Here the goal is a density of 6.1 g/cm³ for BaSnO3 (cubic perovskite), within 0.1 g/cm³, and the setting to vary is share of Ba replaced by Sr. All runs use MACE-MPA-0 in MACE 0.3.16. Settings other than 0, 33.3, 66.7 and 100 % could not be run, so only those values are covered.

First try: 0 %, which gives 6.9 g/cm³. With the first run at the end of the range already too high, the search could only move one way. Running 66.7 % gave 6.4 g/cm³.

That moved the right way but not far enough, so the next run is at 100 %, further on. It gives 6.1 g/cm³. With that, the target is met within tolerance and no further runs are needed.